Dependence of the volume per atom of Al4CoNi2Ru (R-3m) on the biaxial strain in the (0001) plane

To determine the biaxial strain in the (0001) plane at which Al4CoNi2Ru (R-3m) attains a volume per atom of 12.091 Å³, within 0.030 Å³, a series of PET-OMat-S calculations was carried out in UPET. Calculations are available only at -1.6, -0.8, 0, +0.8 and +1.6 %, so the search is confined to these settings.

A first run at +1.6 % produces 12.643 Å³. Because stretching a crystal usually gives it more volume, a result that is too high points to the side of the range where 0 % lies, and the run at that setting gave 12.348 Å³. From the last two runs, a linear estimate puts the target at roughly −1.39 %. The closest setting that can be used is −1.6 %, where the value is 12.073 Å³. That result falls within the tolerance, which brought the search to an end.